At which biaxial strain in the (001) plane does SrCa3Zn2N4 (Amm2) reach a mean nearest-neighbour distance of 2.0504 Å, within 0.0008 Å? I worked this out with PBEsol calculations in VASP. The setup allows runs at -0.75, 0, +0.75 and +1.5 %, but not at any other setting.

Starting at 0 %, the calculation gave 2.0559 Å. Too high, but with only one run I couldn't tell which way to move. A second run at +0.75 % gave 2.0506 Å. This lands close enough to the target of 2.0504 Å, and the search ended after two runs.